Which share of Ru replaced by Mo gives RuGe (P2_13) a mean nearest-neighbour distance of 2.449 Å, within 0.002 Å, is determined here by calculations with PET-OMAD-S in UPET 0.3.1. Runs could be performed at 0, 25, 50, 75 and 100 % and at no other settings.

The first run, at 100 %, gives 2.485 Å. With the first run placed at the extreme end of the range and its result too high, the search could only move in one direction. 50 % was therefore tried next, giving 2.468 Å. The direction was right, the distance not. At 25 %, further along, the value is 2.450 Å. Since this is within the tolerance of the target value, the search was complete after three runs.